# The density of states near the Fermi level of Si3C (R3m) as a function of pressure: work so far

For Si3C (R3m), the task is to tune the pressure until the density of states near the Fermi level is 0.335 states/eV per atom, within 0.005 states/eV per atom. Each setting is calculated with PBEsol in VASP. The setup allows runs at 0, 5, 10, 15 and 20 GPa only, and nothing in between.

At 0 GPa, the starting point, the result is 0.231 states/eV per atom.

The first run already used the setting at the end of the range, and its value came out too low. Only settings on one side remain, so the next run used 5 GPa, which gave 0.235 states/eV per atom.

The change went the right way but fell short. Moving on to 10 GPa gives 0.241 states/eV per atom.

The direction was right, but the step was too short. At 15 GPa, further along, the result is 0.255 states/eV per atom.

We are closer but not there yet, so we continued in the same direction to 20 GPa. It gives 0.337 states/eV per atom.

This result is inside the tolerance, so the search is complete.

An interpolation between the runs puts the exact value of 0.335 states/eV per atom at about 19.88 GPa.